At which biaxial strain in the (010) plane does the volume per atom of MnFe3 (Pmm2) come to 9.787 Å³, within 0.020 Å³? This is determined by calculations with PBEsol in Quantum ESPRESSO 7.5. The search is confined to -1.6, -0.8, 0, +0.8 and +1.6 %, since runs are possible at these settings only.

The first run, at +0.8 %, gives 10.035 Å³. The result so far is too high, and stretching a crystal usually gives it more volume. On that basis the search continues with 0 %, which returns 9.915 Å³. By a linear estimate the target lies at about -0.85 %. The nearest setting, -0.8 %, is run next and gives 9.793 Å³. The search ends here, since the result is close enough to the target. Total: three runs.